There are 16 crystals that contain molybdenum to choose from. We want one with a formation energy of -1.7134 eV/atom, give or take 0.0800 eV/atom. Each candidate is calculated in turn with PBE in VASP 6.6.1. Past calculations have worked out the mean nearest-neighbour distance for each of these crystals. The table below collects them.

\begin{tabular}{lr}
\hline
candidate & mean nearest-neighbour distance (Å) \\
\hline
TiMoS5 (Pm) & 2.33 \\
MoSi2 (P6\_222) & 2.57 \\
TiCo4Mo (F-43m) & 2.47 \\
TaMoN (P4/nmm) & 2.19 \\
WMo3N4 (P2/m) & 2.18 \\
Re2MoO9 (P4/mmm) & 1.89 \\
Cr2MoO9 (Cmmm) & 1.82 \\
TiNiMo2Si4 (Pm) & 2.43 \\
MoSiGe (Cmcm) & 2.64 \\
HfRu2MoN2 (P4mm) & 2.07 \\
PdMoGe (P-62m) & 2.51 \\
VCo2MoSi2 (P-4m2) & 2.37 \\
WMoO4 (P2/c) & 2.00 \\
Al2CuMo2 (I4mm) & 2.67 \\
MnMo (R-3m) & 2.65 \\
AlMoN (P4/nmm) & 2.32 \\
\hline
\end{tabular}

Among crystals that contain molybdenum, a larger mean nearest-neighbour distance mostly goes with a higher formation energy, according to earlier results. The search uses this to pick the next candidate.

The first candidate is HfRu2MoN2. Its formation energy comes out at 0.1804 eV/atom.

That is too high. So the next crystal should have a smaller mean nearest-neighbour distance. We pick Re2MoO9, with 1.89 Å. It gives -1.7109 eV/atom.

So the search has found its crystal. It took two runs.